To find which of 8 crystals of space group P3m1 reaches an effective hole mass of 1.136 mₑ within 0.010 mₑ, the candidates are calculated in turn with revPBE in SIESTA. The calculations start from structures that were relaxed earlier with PBE. Previous calculations have determined the band gap of each candidate. These values are collected in the table below.

| candidate | band gap (eV) |
|---|---|
| MgMn5Se3S3 | 0.4 |
| LaLuO3 | 4.2 |
| Si7SnC8 | 0.9 |
| Si7GeC8 | 1.9 |
| SiC | 1.8 |
| MgZn5Se3S3 | 1.8 |
| SnC | 0.9 |
| MgCd5Se3S3 | 1.0 |

Among crystals of space group P3m1, a larger band gap has mostly gone with a larger effective hole mass in earlier results. This trend guides the choice of candidates. The search begins with Si7SnC8, which gives 0.602 mₑ. The last result falls short of the target, so LaLuO3 is calculated next, with a larger band gap of 4.2 eV. It gives 1.138 mₑ. The search is complete after two runs, because this crystal matches the target within the tolerance.